Task: find the number of layers at which Ga2SeS (P-3m1) has a minimum direct gap of 3.24 eV (tolerance 0.05 eV). Calculations are run with HSE06@PBE in GPAW. The calculations used structures previously relaxed with PBE+D3(BJ). Only the settings 1, 2, 3 and 4 layers are available for calculation.

Starting at 2 layers, a value of 2.70 eV is found. This is too low. The direction is not known from one run, so a second run is made at 3 layers. It gives 2.38 eV. Since the last step was in the wrong direction, the next run is at 1 layer: 3.24 eV. The result lies within the tolerance of the target, so the search was ended after three runs.